## The biaxial strain in the (001) plane at which Pd5PtGe3 (Amm2) reaches a target in-plane stress

At which biaxial strain in the (001) plane does the in-plane stress of Pd5PtGe3 (Amm2) come to 3.102 GPa, within 0.400 GPa? We determine this with PBEsol in VASP. The available settings are -3, -1.5, +1.5 and +3 %, and no others.

At -3 %, the first run yields -4.733 GPa. The current result is too low. It is known that more stretching needs more tensile stress. The search accordingly steps to +1.5 %, where the value becomes 2.294 GPa. This moves toward the target without reaching it, so the next run lies further on, at +3 %. It gives 4.137 GPa. No available setting meets the target. The neighbours +1.5 % and +3 % bracket 3.102 GPa, yet both miss it by more than the tolerance. +1.5 % comes closest, at 2.294 GPa, and linear interpolation places the target near +2.2 %.